## Which of the crystals of space group I-4m2 that contain nitrogen has the wanted elastic constant C33

We have 11 crystals of space group I-4m2 that contain nitrogen. We want one whose elastic constant C33 is 206.6 GPa, give or take 10.0 GPa. Candidates are calculated one by one with PBEsol in Quantum ESPRESSO. From earlier calculations we have the mean nearest-neighbour distance of all candidates. The table lists them.

| candidate | mean nearest-neighbour distance (Å) |
|---|---|
| Al3PN2 | 2.00 |
| Sc2AlN3 | 2.01 |
| AlIn2N3 | 2.03 |
| GaB2PN2 | 1.77 |
| Al2InAs2N | 2.25 |
| Al2GaAs2N | 2.21 |
| Ga2InN3 | 1.99 |
| Al3As2N | 2.21 |
| Al2InN3 | 1.95 |
| AlB2PN2 | 1.77 |
| Al3P2N | 2.16 |

Among crystals of space group I-4m2 that contain nitrogen, a larger mean nearest-neighbour distance mostly goes with a lower elastic constant C33. We use this to choose the next candidate.

1. We begin with Al2InAs2N. It gives 92.0 GPa.
2. A smaller mean nearest-neighbour distance should bring the value up. So we try AlIn2N3, at 2.03 Å. The result is 204.0 GPa.

AlIn2N3 gives 204.0 GPa, which meets the target of 206.6 GPa. That took two runs.